Aim of this series: the biaxial strain in the (0001) plane giving KNbO3 (R3m) a maximum zone-centre phonon frequency without LO shift of 561.54 cm⁻¹ within 1.00 cm⁻¹, found from runs with PBEsol in the unnamed code. Settings available for the runs: -2, -1, 0, +1 and +2 %. Nothing in between could be run.

Started at 0 %. Result: 568.42 cm⁻¹. Since the value was too high and one run gave no direction, the next run was placed at -2 %. Result: 594.86 cm⁻¹. Since the last step had gone the wrong way, a run on the other side, at +1 %, was made next. It gave 561.16 cm⁻¹. The result lay within the tolerance, so the search stopped there. Interpolating between runs, exactly 561.54 cm⁻¹ would have been reached at about +0.95 %.